## Search over pressure for a specified lattice parameter c of AlGa3B2N6 (Amm2)

At what pressure does AlGa3B2N6 (Amm2) have a lattice parameter c of 15.8485 Å, within 0.0010 Å? This is determined by calculation, using vdW-DF-cx in SIESTA. Only the settings 0, 0.5, 1 and 2 GPa are available for calculation.

A first calculation at 0 GPa yields 15.8587 Å. Because pressure usually shortens the lattice parameters, a value that is too high points towards 0.5 GPa. That setting is run next and yields 15.8554 Å.

Drawing a straight line through the two most recent results puts the target near 1.55 GPa. At 2 GPa, the closest available setting, the result is 15.8468 Å. With the target bracketed by 0.5 GPa and 2 GPa, the next run was made at 1 GPa: 15.8516 Å. The target of 15.8485 Å falls between the results for the neighbouring settings 1 GPa and 2 GPa. Neither is within tolerance, so the search closes with no setting found. The best available is 2 GPa at 15.8468 Å, and a straight-line estimate puts the target near 1.65 GPa.

The following table summarises every run, in the sequence in which each was made.

```
pressure (GPa)    c (Å)
0               15.8587
0.5             15.8554
2               15.8468
1               15.8516
```